### Finding a wanted volume per atom within crystals that contain aluminium

The target was a volume per atom of 14.28 Å³, within 0.50 Å³, among 10 crystals that contain aluminium. Calculations used PBE in VASP 6.6.1, one candidate at a time. Known values of the mean atomic mass for the candidates were as follows.

```
candidate    structure  mean atomic mass (u)
Al2CoCu2          Imm2                  48.0
LuAl2N3           Immm                  45.2
AlGa2Sb3            Cm                  88.6
TiAl2Co            R3m                  40.2
AlFe         CsCl type                  41.4
AlIn2AsN4        I-42m                  48.4
Al5Co3Rh2        P-6m2                  51.8
V6Zn8Al8Pd7      Fm-3m                  61.7
Al2GaSb2N         P3m1                  63.5
Al3BN4            Pmm2                  18.5
```

The choice of candidates followed a trend seen in earlier results for crystals that contain aluminium: where the mean atomic mass was higher, the volume per atom was mostly larger as well.

The search began with V6Zn8Al8Pd7, which gave 15.35 Å³. The result lay above the target. The next candidate, AlIn2AsN4, had a lower mean atomic mass (48.4 u) and gave 14.46 Å³. This crystal met the target, so the search stopped here.